## Finding the share of C replaced by P that gives TaNbC2 (P-6m2) a chosen lattice parameter a

Using PET-OMat-S in UPET 0.3.1, I searched for the share of C replaced by P at which TaNbC2 (P-6m2) has a lattice parameter a of 3.1158 Å, with a tolerance of 0.0030 Å. The calculations were limited to the settings 0, 5.56, 12.5 and 25 %. Any answer therefore refers to one of these values rather than to a point in between.

At 12.5 %, the first calculation gives 3.1546 Å. This is too high. One result is not enough to tell which way to move, so a second run was done at 25 %, and it gives 3.1766 Å. Going the other way, to 0 %, gives 3.1155 Å. This is within the tolerance, so the search ended here.